**Search over biaxial strain in the (001) plane for a chosen density of HfTi3O8 (Cm)**

The aim was to find the biaxial strain in the (001) plane at which the density of HfTi3O8 (Cm) reached 5.19 g/cm³, within 0.01 g/cm³. Calculations with PBEsol in VASP were used. Runs were possible only at -3.6, -2.4, -1.2 and 0 %.

The first run, at −1.2 %, gave 5.07 g/cm³.

The last value came out too low. As stretching a crystal usually lowers its density, the appropriate side was clear, and −2.4 % produced 5.14 g/cm³.

A straight line through the last two runs reached the target at about −3.3 %. The nearest available setting, −3.6 %, gave 5.19 g/cm³.

That met the target of 5.19 g/cm³ within the tolerance, which closed the search.